We asked at which share of Ga replaced by Al the band gap of Ga3InO6 (R3) reaches 2.1 eV, to within 0.1 eV, and answered this with PBEsol calculations in VASP. The setting can take only the values 0, 33.3, 66.7 and 100 %, and no other values were available for the calculations.

The first run, at 100 %, gives 3.6 eV. Because the first run was made at an extreme setting and its value came out too high, the search can move in one direction only. With 33.3 %, the result is 2.6 eV.

The last step helped but was not large enough. A run further on, at 0 %, gives 2.1 eV. With this, the target of 2.1 eV is met within the tolerance, and the search is finished after three runs.

The following table gives the complete list of runs, kept in the order in which they were done.

\begin{tabular}{lr}
\hline
share replaced (\%) & band gap (eV) \\
\hline
100 & 3.6 \\
33.3 & 2.6 \\
0 & 2.1 \\
\hline
\end{tabular}